At what biaxial strain in the (0001) plane does the volume per atom of Zn3TeS2 (P3m1) reach 20.76 Å³, within 0.06 Å³? Calculations with LDA in GPAW 26.7.0 were used to find out. Bear in mind that we can only look at -2, -1, 0, +1 and +2 %, since those are the settings for which runs can be done here.

At 0 %, the starting point, the result is 21.04 Å³. The value so far is too high. Since stretching a crystal usually gives it more volume, the next setting to try is −2 %, which gives 20.47 Å³.

A straight-line estimate through the last two runs lands at about −1.0 %. Since −1 % is the nearest available setting, that was run next, giving 20.75 Å³. That is close enough to the target of 20.76 Å³, and the search ends.

The following table gathers the runs described above, listed in the sequence in which they were made.

<table>
<tr><th>strain (%)</th><th>volume per atom (Å³)</th></tr>
<tr><td>0</td><td>21.04</td></tr>
<tr><td>−2</td><td>20.47</td></tr>
<tr><td>−1</td><td>20.75</td></tr>
</table>